Tuning the phonon-limited electron mobility at 300 K in the strained plane of MgO (rock salt) by biaxial strain in the (110) plane

Using r2SCAN in VASP, we looked for the biaxial strain in the (110) plane at which the phonon-limited electron mobility at 300 K in the strained plane of MgO (rock salt) comes to 318 cm²/(V s), allowing a deviation of 3 cm²/(V s). The mobility also draws on other calculations: HSE06 bands from VASP, and GGA electron–phonon couplings from Quantum ESPRESSO. The available runs are restricted to 0, +1.2, +2.4 and +3.6 %, and intermediate settings were not computed.

Starting at +3.6 %, we obtain 249 cm²/(V s). With the first run at an extreme setting giving too low a value, there was only one way to go, and +2.4 % was run next, giving 270 cm²/(V s). From a straight line through the two latest points, the target should lie at about -0.3 %. The closest setting, 0 %, gives 317 cm²/(V s). This lies within the tolerance around the target of 318 cm²/(V s), so the search ends after three runs.